This section determines the biaxial strain in the (111) plane at which the band gap of Sc3InN4 (P-43m) reaches 2.161 eV, within 0.004 eV. The answer is obtained from rev-vdW-DF2 calculations in CP2K 2026.2. The crystal structures had been relaxed beforehand with PBE. The available runs are restricted to the settings -1, -0.5, 0, +0.5 and +1 %.

The search starts at 0 %, where the result is 2.141 eV. The result lies below the target. To establish the direction, a second calculation is carried out at +1 %, which yields 2.082 eV. A linear estimate from the last two runs places the target near -0.34 %. The closest setting available, -0.5 %, yields 2.152 eV. Moving further in the same direction, to -1 %, gives 2.162 eV, since the previous step was insufficient. This meets the target within the tolerance, and the search is concluded.

All calculations are collected in the following table, in order of execution.

| strain (%) | band gap (eV) |
|---|---|
| 0 | 2.141 |
| 1 | 2.082 |
| -0.5 | 2.152 |
| -1 | 2.162 |